## Tuning the lattice parameter a of BeBr2 (Ibam) by share of Br replaced by I

Goal: a lattice parameter a of 7.89 Å for BeBr2 (Ibam), within 0.04 Å, set by share of Br replaced by I. All runs are PBE+D3(BJ) calculations in VASP. Calculations can be set up at 0, 25, 62.5, 75 and 100 % and at no other settings.

The search begins at 25 %, with a result of 7.96 Å.
This is too high, and one run does not show which direction lowers it. A second run at 75 % gives 8.28 Å.
Wrong direction. A run at 0 %, on the other side, gives 7.78 Å.
Look at 0 % and 25 %. No other setting lies between them. The target of 7.89 Å falls between their results. But both results miss the tolerance. So the search ends with 25 % as the closest, at 7.96 Å. Drawing a straight line between the two results gives about 15 %.

The table below lists all runs described above, in the order in which they were made.

| share replaced (%) | a (Å) |
|---|---|
| 25 | 7.96 |
| 75 | 8.28 |
| 0 | 7.78 |